## Searching over biaxial strain in the (0001) plane for a target volume per atom in YGa3In2N6 (P3m1)

Here we search for one setting. What biaxial strain in the (0001) plane brings the volume per atom of YGa3In2N6 (P3m1) to 13.92 Å³? We accept any result within 0.03 Å³. The runs use VASP with PBEsol. We can only run the calculation at a fixed set of settings. These are -1.5, -0.75, 0, +0.75 and +1.5 %.

We start at 0 %. The result is 13.78 Å³.

So far the value is too low. Since stretching a crystal usually gives it more volume, the search moves to +0.75 %. That run gives 13.91 Å³. The result lies within the tolerance. The search is over after two runs.